# Using share of Hf replaced by Zr to adjust the lattice parameter c of CaHfTe3 (Pnma)

Our task is to find the share of Hf replaced by Zr that brings the lattice parameter c of CaHfTe3 (Pnma) to 7.3135 Å, within 0.0010 Å. Each trial is a calculation with PET-MAD-S 1.6, run in UPET 0.3.1. Only a fixed set of settings can be run: 0, 25, 50, 75 and 100 %.

Our first run is at 75 %. It yields 7.3083 Å. We are below the target so far. To learn which way to go, we calculate at 25 % as well, which gives 7.3198 Å.

The last two runs define a straight line. It meets the target at about 52 %, so we take the nearest setting, 50 %. The result is 7.3139 Å. That value is near enough to the target, so we stop after three runs.